Calculations with PBEsol in CP2K were run to find the pressure that brought the band gap of Sc2TaNbO8 (Pnc2) to 3.06 eV within 0.01 eV. The crystal structures had been relaxed with r2SCAN beforehand. The calculations could be set up at 0, 4, 8, 12 and 16 GPa and at no other settings.

The first run, at 0 GPa, gave 2.96 eV.

The initial setting was at one end of the range, and the result was too low. All remaining candidates lay on one side of it. The next run used 8 GPa and gave 3.04 eV.

The change was in the right direction but too small. A run further on, at 16 GPa, gave 3.08 eV.

A straight-line estimate through the last two results gave roughly 12.0 GPa. Rounded to the nearest available setting, 12 GPa, this yielded 3.06 eV.

This satisfied the target value, 3.06 eV, within the tolerance. The search was stopped after four runs.